# Finding the strain along [010] under uniaxial stress that gives TiGa2O5 (C2/c) the wanted volume per atom

We're searching for the strain along [010] under uniaxial stress that gives TiGa2O5 (C2/c) a volume per atom of 9.953 Å³, plus or minus 0.005 Å³, by running GFN1-xTB in tblite 0.8.0 at several settings. The set of possible runs is limited to -0.8, 0, +0.8 and +1.6 %.

So first we try 0 %. That gives 9.986 Å³. The value so far is too high. We know that stretching a crystal usually gives it more volume, so the next setting should lie on the side that corrects this. That points to -0.8 %, which gives 9.953 Å³. This result is within the tolerance, which ends the search.